Calculations with MVS in VASP are used to find the biaxial strain in the (100) plane that gives Zn2GaCuTe4 (I-42m) a minimum direct gap of 1.982 eV, with a tolerance of 0.020 eV. Before the calculations, the structures were relaxed using HSE06. Runs are available at -1.6, -0.8, 0, +0.8 and +1.6 % and at no intermediate or further settings.

The first calculation is done at 0 % and gives 2.044 eV. The result is too high. A second run at +1.6 % is needed to see the direction of the change and gives 1.944 eV.

A linear estimate from the last two results gives about +0.99 %. The closest setting that can be used is +0.8 %, and it gives 2.024 eV. The target of 1.982 eV lies between the results for +0.8 % and +1.6 %, which are neighbouring settings, but neither result is within the tolerance. The closest is +1.6 %, with 1.944 eV. A straight line between the two results reaches the target at about +1.22 %.